Which of 10 crystals of space group Pnnm has a minimum direct gap of 1.143 eV, within 0.100 eV? We calculated the minimum direct gap with r2SCAN in VASP, one candidate at a time.

As a starting point, the table below lists the formation energy of each candidate as obtained in earlier calculations.

| candidate | formation energy (eV/atom) |
|---|---|
| FeTe2 | −0.08 |
| Cs2O | −1.08 |
| CdCl2 | −1.33 |
| OsP2 | −0.61 |
| CaI2 | −1.99 |
| LaAuTe2 | −1.15 |
| CaCl2 | −2.72 |
| OsAs2 | −0.30 |
| LaAuSe2 | −1.48 |
| RuSb2 | −0.29 |

Earlier results for crystals of space group Pnnm show that those with a higher formation energy mostly have a smaller minimum direct gap. This trend was used to guide the choice among the candidates. The calculation for FeTe2, taken first, gives 0.873 eV. The value lies below the target. The next candidate, OsAs2, has a lower formation energy of −0.30 eV/atom and gives 1.097 eV. This agrees with the target of 1.143 eV within the tolerance, so this crystal is the one sought, identified after two runs.